Target for ZrPtGe (half-Heusler): lattice parameter a of 6.1448 Å, tolerance 0.0040 Å. The setting varied is pressure. Calculations use PET-MAD-S 1.6 in UPET 0.3.1. Only 0, 2, 4 and 6 GPa are open for calculation.

The starting run, at 0 GPa, yields 6.1738 Å. Current result: too high. Because pressure usually shortens the lattice parameters, 4 GPa is the setting to try next. The run gives 6.1204 Å.

Drawing a line through the last two results gives about 2.2 GPa. At 2 GPa the result is 6.1461 Å. At 2 GPa the result, 6.1461 Å, meets the target of 6.1448 Å.